Runs with rSCAN in VASP were carried out on TiSi2GeO8 (Immm) to find the biaxial strain in the (100) plane that gives a volume per atom of 9.062 Å³, within 0.020 Å³. The runs are limited to -2, -1, 0, +1 and +2 %, and no other settings can be calculated.

A first run was made at -1 %, giving 8.688 Å³.

Because stretching a crystal usually gives it more volume, a value that is too low indicates on which side the next setting should lie. The run is therefore made with +1 %. It gives 8.943 Å³.

A linear estimate from the last two runs places the target near +1.9 %. The closest available setting is +2 %, where 9.069 Å³ was obtained.

This agrees with the target of 9.062 Å³ within the tolerance. The search is therefore completed, after three runs.